We want a crystal among 15 crystals of space group P-3m1 whose elastic constant C44 is 37.2 GPa to within 4.0 GPa. Each candidate is calculated separately with MACE-MPA-0+D3(BJ) in MACE. From earlier calculations, the candidates have the following volumes per atom:

| candidate | volume per atom (Å³) |
|---|---|
| BaHfP2O8 | 15.2 |
| Zr2SeS3 | 22.8 |
| Ba2Ti3PbO9 | 12.7 |
| TiSn3Se8 | 24.8 |
| Zr2Hf3S10 | 21.8 |
| LaAl2BiO6 | 13.1 |
| GaInTeSe | 29.6 |
| BaSr2Ti3O9 | 12.3 |
| YScAl2O6 | 11.1 |
| Zn3H4O5 | 8.6 |
| Sc2GaInS6 | 22.0 |
| Ce2SnO6 | 12.6 |
| In2SeS | 28.8 |
| SrCa2Te3 | 32.8 |
| BaHfAs2O8 | 16.5 |

Earlier calculations on crystals of space group P-3m1 show volumes per atom and elastic constants C44 mostly moving in opposite directions: a larger volume per atom tends to come with a lower elastic constant C44. The search relies on this.

We begin with Zr2Hf3S10. Its elastic constant C44 comes out as 7.3 GPa.

This is too low, so the next candidate has a smaller volume per atom: BaHfAs2O8, at 16.5 Å³. It gives 38.4 GPa.

This crystal is the one that was looked for, so the search ends after two runs.